### Finding the pressure that gives ZrHfO4 (P-4m2) a chosen lattice parameter a

The task is to find the pressure at which ZrHfO4 (P-4m2) has a lattice parameter a of 3.53 Å, within 0.01 Å, using PBEsol in VASP. The choice is limited to 0, 2.5, 5 and 10 GPa, since runs are possible only there.

The first result, at 0 GPa, is 3.57 Å.

So far the result is too high, and pressure usually shortens the lattice parameters. The search therefore continues with 2.5 GPa, giving 3.56 Å.

A linear estimate from the last two runs puts the target near 10.0 GPa. The closest available setting is 10 GPa, which gives 3.53 Å.

This meets the target of 3.53 Å within the tolerance after three runs.